The target is a band gap of 3.368 eV for SrSe (rock salt), within 0.020 eV. I varied the pressure and calculated each setting with G0W0@PBE in VASP. Before these calculations, the structures were relaxed with r2SCAN. At the moment the only settings I can compute are 0, 2, 4 and 8 GPa.

Starting at 0 GPa, I got 3.577 eV.

Since the first run already used a setting at the end of the range, there was nowhere to go but back. Its value had been too high. I moved to 2 GPa. That run gives 3.465 eV.

The linear estimate from the last two runs is about 3.7 GPa. I used 4 GPa, the closest setting, and got 3.361 eV.

That is within the tolerance, so the search stops here.